This entry records a search over strain along [001] under uniaxial stress for TeSe3 (P4/mmm). The target is a density of 6.253 g/cm³, within 0.004 g/cm³, and each run is a PBEsol calculation in VASP. The available runs cover -0.8, 0, +0.8 and +1.6 % and nothing in between.

The run at 0 % comes out at 6.275 g/cm³. At this point the value was too high, and it is known that stretching a crystal usually lowers its density. Following that, I tried +0.8 %, which gave 6.250 g/cm³.

This lies close enough to the target of 6.253 g/cm³, and I stopped after two runs. Between the runs, the interpolated setting for exactly 6.253 g/cm³ is about +0.704 %.